At which biaxial strain in the (010) plane does the effective hole mass of CdSn5S6 (Pm) reach 0.282 mₑ, within 0.005 mₑ? We answer this with calculations using LDA in GPAW. Keep in mind that the structures were first relaxed with r2SCAN+rVV10, and only then were the values calculated with another method. Only the settings -1.5, -0.75, 0, +0.75 and +1.5 % can be used for the runs, so we have to pick from this list.

We start at 0 % and get 0.333 mₑ.

We are above the target, and one run is not enough to know the direction. So the next run is at −1.5 %, and it gives 0.285 mₑ.

Good, that lies within the tolerance of the target value. The search ends here.